# ScTe (NiAs type): locating a target mean nearest-neighbour distance as a function of thickness of a film with (11-20) faces

This search addresses the thickness of a film with (11-20) faces at which ScTe (NiAs type) attains a mean nearest-neighbour distance of 2.900 Å (tolerance 0.002 Å), using MACE 0.3.16 at the MACE-MPA-0 level. No settings other than 6.1, 10.1, 14.1 and 18.2 Å were available for the calculations.

A value of 2.864 Å results from the initial calculation at 6.1 Å. The value from the first run at an extreme setting was found to be too low, which left settings on one side only. 10.1 Å was taken next and gave 2.885 Å. The change was in the correct direction yet insufficient. A run further along, at 14.1 Å, yields 2.901 Å. The result falls within the tolerance, and the search was terminated at this point.